One of 12 crystals that contain silicon is to be identified whose Young's modulus comes to 240.78 GPa, within 7.00 GPa. The candidates are calculated in turn with PET-MAD-S 1.6 in UPET. From earlier calculations, the volume per atom of the candidates is as follows.

```
candidate,structure,volume per atom (Å³)
Mg4SiGe3N8,P1,11.46
Si5Ge2C3,C2,13.85
ZrWSi4,F222,14.72
TiTaSi2,R-3m,16.47
Pt4SiSn3,Pm,18.46
SiSn3Pb,R3m,33.28
Si4Ge5Sn,I-4,22.64
Zr3Hf5Si8,Pm,17.21
Si5Ge2C3,I-4m2,13.80
HfSiC2,Pm,12.40
WMoSi4,C2/m,13.31
ZrHfSi2,Pmn2_1,17.31
```

Earlier results for crystals that contain silicon show that those with a larger volume per atom mostly have a lower Young's modulus. This guides the choice of the next candidate.

Si5Ge2C3 (I-4m2) is calculated first and gives 210.61 GPa.

Since the value is too low, the search moves to a smaller volume per atom and takes Mg4SiGe3N8 (11.46 Å³), which yields 243.39 GPa.

Since this crystal matches the target of 240.78 GPa, the search concludes with it.